Finding the biaxial strain in the (001) plane that gives Pt2Si (I4/mmm) a chosen in-plane stress

Using r2SCAN in VASP, we look for the biaxial strain in the (001) plane at which Pt2Si (I4/mmm) has an in-plane stress of −1.67 GPa, give or take 0.30 GPa. In this workflow the setting can take the values -1, -0.5, +0.5 and +1 % and nothing in between.

Our first setting is +1 %. The result is 2.87 GPa. So far the result is too high, and more stretching needs more tensile stress. The search therefore moves to +0.5 %, on the side that corrects this, and obtains 1.52 GPa.

From a straight line through the last two points, the target should lie near −0.68 %. The nearest setting we can use is −0.5 %, and it gives −1.71 GPa. That is close enough to −1.67 GPa to fall within the tolerance, and the search stops after three runs.